For FeCoNiPt (Pmmm), the goal is a mean nearest-neighbour distance of 2.590 Å within 0.001 Å, and MACE-MPA-0 calculations in MACE 0.3.16 are used to find the strain along [010] under uniaxial stress that achieves it. Because the runs could be performed only at -1.5, -0.75, 0, +0.75 and +1.5 %, the search for the wanted value is restricted to these settings.

The first run, at +0.75 %, gives 2.601 Å. The value so far was too high. Because stretching a crystal usually moves its atoms apart, the next run used -0.75 %, which gave 2.590 Å. This lies within the tolerance, so the search ends here.